## Finding a crystal with a given mean nearest-neighbour distance among crystals that contain antimony

We look for a crystal among 12 crystals that contain antimony whose mean nearest-neighbour distance is 2.791 Å, to within 0.020 Å. Candidates are calculated one by one with r2SCAN+D3(BJ) in VASP.

The table below gives the mean atomic mass of every candidate, which is known beforehand.

```
candidate   structure  mean atomic mass (u)
Sb8TeSe5S6         Pm                  84.4
LiSbS2           R-3m                  48.2
NaSbP2Se6          C2                  68.1
InSb         wurtzite                 118.3
Al8Sb4AsP3      I-4m2                  54.4
SiGeSb2Cl2       Pmm2                  69.2
PtSb2           P-3m1                 146.2
Si2Sb2TeS5         P1                  58.8
Al8Sb4As3P      I-4m2                  59.9
LiAuSb         P4/nmm                 108.6
Sb6Te7Se2        C2/m                 118.8
In4Sb4Se3S         Cm                 101.3
```

Among crystals that contain antimony, a higher mean atomic mass has mostly gone with a larger mean nearest-neighbour distance in earlier results. We use this to pick the next candidate.

For the first candidate, Al8Sb4AsP3, the mean nearest-neighbour distance comes out as 2.469 Å. Too low. Moving to a higher mean atomic mass, the search takes In4Sb4Se3S, at 101.3 u, which returns 2.664 Å. Since the value falls short of the target, Sb6Te7Se2 was taken next because of its higher mean atomic mass of 118.8 u. The result is 2.918 Å. The last two results, joined by a straight line, suggest a mean atomic mass of about 110.0 u. Among those left, LiAuSb (108.6 u) is closest. The result is 2.770 Å. From a linear estimate based on the last two results, the target should lie at a mean atomic mass of roughly 110.0 u. We take InSb, whose mean atomic mass of 118.3 u is nearest, and get 2.821 Å. No candidate was found. Going by the results collected and the rule used to choose candidates, a crystal that meets the target would have a mean atomic mass between 108.6 u and 118.3 u. None of the candidates still untried falls there. The best result, 2.770 Å, belongs to LiAuSb.